Tuning the uniaxial stress of Mo4Se5S3 (Cm) by strain along [010] under uniaxial stress

Which strain along [010] under uniaxial stress gives Mo4Se5S3 (Cm) a uniaxial stress of −1.93 GPa, within 0.20 GPa? Runs with LDA in CP2K 2026.2 are used to find it. Runs are available only at -1, -0.5, +0.5 and +1 %.

Starting at +1 %, the calculation gives 1.85 GPa.
The last result was too high. The next setting was chosen on the side indicated by a known effect. That effect is that more stretching needs more tensile stress. With +0.5 %, the value is 0.95 GPa.
The last two runs, joined by a straight line, point to about −1.10 %. The next run is at −1 %, the nearest setting. It gives −2.00 GPa.
No further runs are needed. The tolerance is met.